Pressure needed for a chosen density in GaCo4Ge3 (Pmc2_1)

At which pressure does the density of GaCo4Ge3 (Pmc2_1) reach 8.36 g/cm³, within 0.01 g/cm³? We answer this with PBE calculations in CP2K 2026.2. We can only run the calculations at 0, 1.5, 3, 4.5 and 6 GPa.

First run: 0 GPa, giving 8.08 g/cm³. So far the result is too low. We know that pressure raises the density. This points to 1.5 GPa, which gives 8.17 g/cm³. A straight line through the last two points gives about 4.7 GPa. The nearest available setting is 4.5 GPa. It yields 8.33 g/cm³. The last step went the right way but not far enough. The next run, at 6 GPa, gives 8.40 g/cm³. Between 4.5 GPa and 6 GPa there is no further setting to try. Their results enclose the target of 8.36 g/cm³, yet neither meets the tolerance. The best is 4.5 GPa, at 8.33 g/cm³. A linear estimate puts the target at about 5.1 GPa.